### Searching crystals that contain palladium for a target transverse speed of sound

The task is to pick out, from 8 crystals that contain palladium, one with a transverse speed of sound of 2.31 km/s within 0.02 km/s. The candidates are calculated singly with EAM in LAMMPS. We already have the volume per atom for all candidates from earlier work, as follows.

<table>
<tr><th>candidate</th><th>structure</th><th>volume per atom (Å³)</th></tr>
<tr><td>FePd</td><td>P-3m1</td><td>13.422</td></tr>
<tr><td>Fe2Ni4PdPt</td><td>Pmm2</td><td>11.904</td></tr>
<tr><td>Au3Pd</td><td>P-6m2</td><td>16.474</td></tr>
<tr><td>AgPd3</td><td>Cmmm</td><td>15.168</td></tr>
<tr><td>Fe6CoNi2Pd2Pt</td><td>Cm</td><td>12.237</td></tr>
<tr><td>Fe2CoPd3</td><td>Amm2</td><td>13.277</td></tr>
<tr><td>Fe3Co4Pd</td><td>Pm</td><td>11.700</td></tr>
<tr><td>Fe2NiPd</td><td>P3m1</td><td>12.511</td></tr>
</table>

For crystals that contain palladium, past results suggest that a lower transverse speed of sound usually comes with a larger volume per atom. We pick candidates with that in mind.

The search opens with Fe6CoNi2Pd2Pt. Its transverse speed of sound is 2.12 km/s.

Too low. Going to a smaller volume per atom, we tried Fe3Co4Pd (11.700 Å³) and got 2.67 km/s.

Drawing a straight line through the two latest results, the target should sit at a volume per atom of roughly 12.051 Å³. Among those left, Fe2Ni4PdPt is nearest at 11.904 Å³. Its result is 2.18 km/s.

After three runs, we have not found the crystal we were looking for. The results and the search rule point to a volume per atom between 11.700 Å³ and 11.904 Å³, aiming at 2.31 km/s, yet no candidate left to try has a value there. Of everything computed, Fe2Ni4PdPt came closest with 2.18 km/s.